The question was at which biaxial strain in the (0001) plane the mean nearest-neighbour distance of SiPbSe3 (R3m) reaches 2.626 Å, within 0.001 Å. We answered it with rev-vdW-DF2 calculations in VASP 6.6.1. The possible settings were -1.6, -0.8, 0, +0.8 and +1.6 %, and runs were restricted to these.

A first run was made at 0 % and gave 2.634 Å. Because stretching a crystal usually moves its atoms apart and the last result was too high, the next setting followed directly: -0.8 %. Its run gave 2.626 Å. That result met the target of 2.626 Å, and no further runs were made.